To find the strain along [0001] under uniaxial stress at which InAlN2 (P3m1) attains a density of 5.26 g/cm³, within 0.01 g/cm³, we performed a series of PBE calculations with VASP 6.6.1. Since runs are possible only at 0, +1, +2 and +3 %, the answer is restricted to these values.

An initial calculation at 0 % yields 5.32 g/cm³. It is known that stretching a crystal usually lowers its density. As the current result was too high, this pointed to +2 % as the next setting, and the run there gave 5.26 g/cm³. This value lies within the tolerance, so the search was complete after two runs.